The search covers 10 titanium-doped crystals that contain molybdenum and looks for a substitution energy of -0.714 eV ± 0.050 eV. Each candidate gets its own PET-MAD-S 1.6 calculation in UPET.

Each candidate already has a calculated distance to the site's neighbours. The values are these:

| candidate | crystal structure | defect | mean distance to neighbours (Å) |
|---|---|---|---|
| Mo | bcc | Ti-doped, cell of 32 atoms | 2.75 |
| WMo2 | I4/mmm | Ti-doped, cell of 27 atoms | 2.76 |
| W2MoSi4Ge2 | Fmm2 | Ti-doped, cell of 27 atoms | 2.64 |
| W4Mo | R-3m | Ti-doped, cell of 35 atoms | 2.75 |
| TaCo6Mo | P4/mmm | Ti-doped, cell of 32 atoms | 2.53 |
| VMo3N4 | P-3m1 | Ti-doped, cell of 32 atoms | 2.14 |
| WMo3C4 | Imm2 | Ti-doped, cell of 32 atoms | 2.23 |
| TaMo3N4 | P-6m2 | Ti-doped, cell of 32 atoms | 2.17 |
| WMo3N4 | P-3m1 | Ti-doped, cell of 32 atoms | 2.20 |
| ZrMo2 | cubic Laves | Ti-doped, cell of 24 atoms | 3.15 |

Earlier results for titanium-doped crystals that contain molybdenum show a trend: the distances to the site's neighbours and substitution energies mostly rise together. This trend steers the choice of the next candidate.

We start with Ti-doped ZrMo2. Its substitution energy comes out as 0.315 eV.

The value is too high. Next comes Ti-doped WMo2, with a smaller distance to the site's neighbours of 2.76 Å, and it gives -0.694 eV.

This crystal meets the target of -0.714 eV. The search ends after two runs.